## A search among crystals that contain scandium for a given band gap

A band gap of 2.120 eV, within 0.080 eV, is to be found among 11 crystals that contain scandium. Calculations with revPBE in FLEUR are carried out for one candidate at a time. Prior to these calculations, the structures had been relaxed with PBE. The mean atomic mass of each candidate is already known and is listed in the table below.

| candidate | mean atomic mass (u) |
|---|---|
| ScGaN2 (P3m1) | 35.7 |
| ScAl2InN4 (Pm) | 33.7 |
| ScCdAg2 (Heusler) | 93.3 |
| Sc2TlBi3 (P-6m2) | 153.5 |
| ScGa2InN4 (Pm) | 44.4 |
| ScGaN2 (Pmmn) | 35.7 |
| Y2ScAlN4 (P2/m) | 38.2 |
| ScNbTe2 (P-3m1) | 98.3 |
| ScS (rock salt) | 38.5 |
| ScAl2InN4 (P2/m) | 33.7 |
| ScInO3 (I4/mcm) | 41.6 |

The selection makes use of the observation, from earlier results for crystals that contain scandium, that a higher mean atomic mass is mostly accompanied by a smaller band gap.

As the first candidate, Y2ScAlN4 is taken. Its band gap comes out as 0.348 eV.

Since the value falls short of the target, a candidate with a lower mean atomic mass is chosen, namely ScAl2InN4 (Pm) (33.7 u). The calculation yields 2.163 eV.

This crystal meets the target of 2.120 eV within the tolerance and is thus the one that was sought. The search required two runs.